The question is at what thickness of a film with (100) faces the mean nearest-neighbour distance of Cu2Pt (C2/m) reaches 2.5763 Å, to within 0.0020 Å. It is answered by calculations with PBE in VASP. For reference, the available settings are 4, 7.9, 11.9 and 15.8 Å, and no others.

Starting at 4 Å, the result is 2.5351 Å. Value too low on the first run, at the limit of the range. With only one side left to try, 7.9 Å is the obvious next step. It returns 2.5601 Å. The value moved towards the target without reaching it, so we go further, to 11.9 Å, and get 2.5756 Å. That is within the tolerance of the target, so the search stops here after three runs.